### Matching a target density in TaNbP2 (C2) by varying the biaxial strain in the (010) plane

Which biaxial strain in the (010) plane gives TaNbP2 (C2) a density of 8.802 g/cm³, within 0.010 g/cm³? To find out, we ran PBE calculations in VASP at several settings. We were able to run the calculations at -1, -0.5, 0, +0.5 and +1 %, and at no other settings.

We begin at +1 %, which yields 8.659 g/cm³. Because stretching a crystal usually lowers its density, a result that is too low tells us which side of the range to try next. We therefore choose +0.5 % and obtain 8.708 g/cm³. A straight line through the last two runs reaches the target at about -0.46 %. The nearest available setting is -0.5 %, which gives 8.804 g/cm³. The search is therefore complete after three runs.